## Finding a crystal with the right band gap among films that contain magnesium

Our question: among 15 films that contain magnesium, which one has a band gap of 2.20 eV, to within 0.10 eV? Each candidate is calculated separately with PBEsol in VASP. Here is the mean nearest-neighbour distance for each candidate, as found in earlier calculations.

| candidate | crystal structure | film | mean nearest-neighbour distance (Å) |
|---|---|---|---|
| Mg4HgTe5(100) | I-4 | 5.1 Å | 2.71 |
| MgAl(10-10) | R-3m | 14.0 Å | 2.88 |
| Mg2Cd2HgS5(11-20) | R3m | 6.1 Å | 2.43 |
| BaMgC2O6(11-20) | R-3m | 7.5 Å | 1.50 |
| Mg3Pb2Bi5(11-20) | – | 9 Å, Pb at the surface | 3.14 |
| MgHg2S3(11-20) | P3m1 | 6.2 Å | 2.44 |
| Mg3Au(0001) | P6_3/mmc | 17.0 Å | 2.74 |
| Mg3ZnS4(11-20) | P-6m2 | 10.6 Å | 2.39 |
| MgSiAs2(11-20) | – | 10 Å, As at the surface | 2.36 |
| Mg2ZnPd(110) | P4/mmm | 4.5 Å | 2.70 |
| MgZn2CdO4(010) | Cm | 8.3 Å | 1.95 |
| MgTi2O5(001) | Cmcm | 15.0 Å | 1.86 |
| La2MgTiO6(010) | P2_1/c | 11.1 Å | 2.02 |
| Mg2Sc(10-10) | P6_3/mmc | 11.1 Å | 3.15 |
| MgZnSe2(11-20) | P3m1 | 8.2 Å | 2.43 |

A useful pattern from earlier results: among films that contain magnesium, a larger mean nearest-neighbour distance mostly comes with a smaller band gap. We will use this as a guide. Our first calculation is for MgZn2CdO4(010), with a result of 1.31 eV. We are below the target, so we go to BaMgC2O6(11-20), whose mean nearest-neighbour distance of 1.50 Å is smaller. This gives 3.83 eV. A linear estimate from the last two results suggests a mean nearest-neighbour distance of about 1.79 Å. Among the crystals still left, MgTi2O5(001) is nearest, at 1.86 Å. Its result is 2.23 eV. This crystal matches the target closely enough, and the search is complete.